Target: a band gap of 5.49 eV ± 0.01 eV for AlPO4 (P3_221). Runs with PBE in Quantum ESPRESSO vary the shear strain between [0001] and [11-20] until the target is met. Runs are possible only at 0, +2.25, +4.5 and +6.75 %.

At 0 %, the first result is 5.64 eV. The first run uses the setting at one end of the range and gives a value that is too high. Only settings on one side remain, so +2.25 % comes next. It gives 5.61 eV. The change points the right way but falls short. We continue to +4.5 % and get 5.56 eV. A straight line through the last two results puts the target at roughly +7.6 %. At +6.75 %, the nearest setting available, the value is 5.49 eV. This meets the target of 5.49 eV within the tolerance, and the search stops.

All runs described above appear here in the order of their execution.

| strain (%) | band gap (eV) |
|---|---|
| 0 | 5.64 |
| 2.25 | 5.61 |
| 4.5 | 5.56 |
| 6.75 | 5.49 |